Finding the biaxial strain in the (001) plane that gives ZnSe (zinc blende) its wanted band gap

The task: find the biaxial strain in the (001) plane that gives ZnSe (zinc blende) a band gap of 1.321 eV, within 0.007 eV. We use AM05 in SIESTA. The available runs use -1.5, -0.75, 0, +0.75 and +1.5 %, and nothing lies in between.

A first run at 0 % returns 1.391 eV. The value is too high, but one run cannot tell us the direction. So we try +1.5 % and obtain 1.254 eV. Drawing a straight line through the last two results, we expect the target at about +0.77 %. The closest setting we can use is +0.75 %, which yields 1.321 eV. This meets the target of 1.321 eV within the tolerance, after three runs in total.